In this example we wanted to know at which strain along [11-20] under uniaxial stress the maximum zone-centre phonon frequency without LO shift of YB2 (P6/mmm) reached 653.03 cm⁻¹, within 3.00 cm⁻¹. We answered this with PET-MAD-S 1.6 calculations in UPET. We could only run calculations at -3, -2, -1 and 0 %, so we limited the search to these settings.

The first run, at 0 %, gave 582.94 cm⁻¹.

We had started at one end of the range, and the result there was already too low. Because no setting lay further out on that side, the search could only continue in the other direction. The next run used -2 % and returned 628.83 cm⁻¹.

We drew a straight line through the last two results. It crossed the target at about -3.1 %, so we ran the nearest available setting, -3 %, and got 652.32 cm⁻¹.

That was close enough, and the search ended here.